For CuAuSn2 (R-3), the biaxial strain in the (0001) plane is varied until the mean nearest-neighbour distance reaches 2.6300 Å, within 0.0003 Å. Each value comes from PET-MAD-S 1.6 in UPET. Only the settings -1, 0, +1 and +2 % are available for runs.

Starting at +2 %, the result is 2.6293 Å. 0 % is tried next and gives 2.6327 Å. It was the only direction left, because the first run used an extreme setting and its value was too low. With the target between 0 % and +2 %, +1 % is the next setting. The result is 2.6301 Å. This is within the tolerance, so the search ends.